# Finding the biaxial strain in the (0001) plane that gives ZnSnO3 (R32) a wanted band gap

This entry determines, by PBE calculations in ABINIT, the biaxial strain in the (0001) plane at which ZnSnO3 (R32) attains a band gap of 0.832 eV within 0.010 eV. The available settings are limited to -2.4, -1.2, 0, +1.2 and +2.4 %. No other settings can be run.

The first run, at 0 %, gives 0.987 eV. This lies too high, but from one point I cannot tell which way the setting should move. A second run at +1.2 % gives 0.917 eV. Drawing a straight line through the two latest results, I expect the target at roughly +2.7 %. The nearest setting I can use is +2.4 %. It gives 0.831 eV. This is within the tolerance, so I stop here.